The question taken up next concerns ZrHfSe4 (single layer): which biaxial strain in its plane gives it a mean nearest-neighbour distance of 2.6820 Å, to within 0.0010 Å? It is settled by calculations with PBEsol in GPAW. Calculations are available at 0, +1, +2 and +3 % and at no other settings.

A first calculation is made at 0 % and returns 2.6600 Å. The value so far is too low. Since stretching a crystal usually moves its atoms apart, the next setting is +1 %, which gives 2.6672 Å. Drawing a straight line through the two latest points, one expects the target at roughly +3.1 %. At +3 %, the nearest setting available, the calculation gives 2.6818 Å. Here the result agrees with the target of 2.6820 Å to within the tolerance, and the search closes after three runs.